A crystal with a specified band gap from among crystals that contain lutetium

Calculations with VASP 6.6.1 at the PBEsol level were carried out candidate by candidate to find which of 10 crystals that contain lutetium has a band gap of 3.980 eV within 0.200 eV. The following table collects the mean nearest-neighbour distances of the candidates, which are known from earlier calculations.

```
candidate,structure,mean nearest-neighbour distance (Å)
LuTaO4,P2/c,1.967
LuAlO3,Imma,1.946
LuAlGa2S6,R3,2.390
LaLu5ScAlO12,Cm,2.033
Lu3AlC,Pm-3m,2.538
LuRu3B2,P6/mmm,2.302
LuYIn2O6,Imm2,2.127
LuGaB4,Cmmm,1.954
BaLu2Hf,P-6m2,3.238
LaLuMgO4,I4mm,2.036
```

Since earlier results for crystals that contain lutetium show that a larger mean nearest-neighbour distance mostly goes with a smaller band gap, the candidates are chosen with this in mind.

Calculated first, LuAlGa2S6 has a band gap of 1.293 eV. Being too low, this led us to a candidate with a smaller mean nearest-neighbour distance, namely LuAlO3 (1.946 Å), for which the calculation gives 4.469 eV. On a linear estimate from the two most recent results, the target corresponds to a mean nearest-neighbour distance near 2.014 Å. The closest remaining candidate is LaLu5ScAlO12, at 2.033 Å. Its result is 3.800 eV. The search therefore ends with this crystal, which is the one that was sought.